The aim was to find the strain along [110] under uniaxial stress that brings the uniaxial stress of SnPb3Te3Se (P4/mmm) to 0.6 GPa, within 0.1 GPa. I calculated it with LDA in CP2K 2026.2. My runs can be set up at -1, -0.5, +0.5 and +1 % and nowhere else.

My first run was at +1 %, and the result is 1.3 GPa. So far the value is too high. Since more stretching needs more tensile stress, I moved to +0.5 %, which gives 0.7 GPa. With this result the search is finished, after two runs in total.